### Selection among crystals that contain hafnium by band gap

Problem: which of 11 crystals that contain hafnium has a band gap of 2.33 eV within 0.20 eV? The band gap is calculated one candidate at a time with HSE06@PBE in GPAW. The geometries were taken from a prior relaxation with PBEsol.

The following table gives the known mean atomic mass of all candidates.

<table>
<tr><th>candidate</th><th>mean atomic mass (u)</th></tr>
<tr><td>Sr3ZrHf2O9 (Cmmm)</td><td>57.0</td></tr>
<tr><td>MgHf2CdO6 (Pmn2_1)</td><td>59.0</td></tr>
<tr><td>Hf3GeO8 (P3)</td><td>61.3</td></tr>
<tr><td>HfSiO4 (I4_1/amd)</td><td>45.1</td></tr>
<tr><td>ZrHfSe4 (P-4m2)</td><td>97.6</td></tr>
<tr><td>Zr5HfN8 (I-4)</td><td>53.3</td></tr>
<tr><td>ZrHfW2N4O4 (P1)</td><td>63.1</td></tr>
<tr><td>YHf2InO7 (C2)</td><td>61.2</td></tr>
<tr><td>Zr2HfO6 (Immm)</td><td>50.8</td></tr>
<tr><td>HfGe2N4 (P2_1/m)</td><td>54.3</td></tr>
<tr><td>HfWO5 (Pmn2_1)</td><td>63.2</td></tr>
</table>

Rule from earlier results, limited to crystals that contain hafnium: a higher mean atomic mass mostly goes with a smaller band gap. This rule guides the choice. The first run, on ZrHfSe4, yields 1.11 eV. Since the value lies below the target, HfWO5 is chosen for its lower mean atomic mass of 63.2 u. It yields 2.46 eV. This is the crystal sought. The search is complete after two runs.